At what biaxial strain in the (001) plane is the mean nearest-neighbour distance of MgTaNbO6 (P-42_1m) equal to 1.9591 Å, within 0.0030 Å? We answer with PBEsol runs in VASP. Only the settings -3.6, -2.4, -1.2 and 0 % can be used for runs.

Run 1, at 0 %, gives 1.9876 Å. Because stretching a crystal usually moves its atoms apart, a result that is too high calls for -1.2 % next. It gives 1.9835 Å. The last step pointed the right way but stopped short. At -2.4 %, further on, the result is 1.9689 Å. Drawing a straight line through the last two points puts the target near -3.2 %. We run the nearest setting, -3.6 %, and get 1.9526 Å. The target 1.9591 Å falls between the results for the adjacent settings -3.6 % and -2.4 %, and neither lies within the tolerance. The closest result is 1.9526 Å, for -3.6 %. A linear estimate gives about -3.1 %.